To find which of 11 crystals that contain cadmium comes within 0.1 eV of a minimum direct gap of 2.8 eV, I ran PBE in Quantum ESPRESSO 7.5 for one candidate at a time.

Below is the mean nearest-neighbour distance of each candidate, taken from earlier calculations.

```
candidate            mean nearest-neighbour distance (Å)
CdHClO (P6_3mc)                                   1.7553
Mg2Cd2Te2SeS (Pmm2)                               2.6349
Zn3CdS4 (P3m1)                                    2.3790
ZnCd3Te4 (P-43m)                                  2.7637
Cd2TeSe (R3m)                                     2.7323
MgCd5Se3S3 (P3m1)                                 2.5826
Mg3CdS4 (P3m1)                                    2.4783
CdBi2S4 (I-42d)                                   2.6329
Cd4B3SbO10 (Cm)                                   1.6564
Al2CdS4 (I-4)                                     2.3162
Ba3Mg2CdB3O9F3 (R3)                               1.7705
```

Earlier results for crystals that contain cadmium point to a rule that holds for most of them: a larger mean nearest-neighbour distance goes with a smaller minimum direct gap. The candidates were picked on that basis.

The first candidate is ZnCd3Te4, with a minimum direct gap of 0.7 eV.

The result is below the target, so I took Ba3Mg2CdB3O9F3, with a smaller mean nearest-neighbour distance of 1.7705 Å. It gives 3.7 eV.

Since the value is too high, the next choice is Al2CdS4, whose mean nearest-neighbour distance is larger at 2.3162 Å. The result is 2.8 eV.

This is the crystal I was looking for, so the search ends here.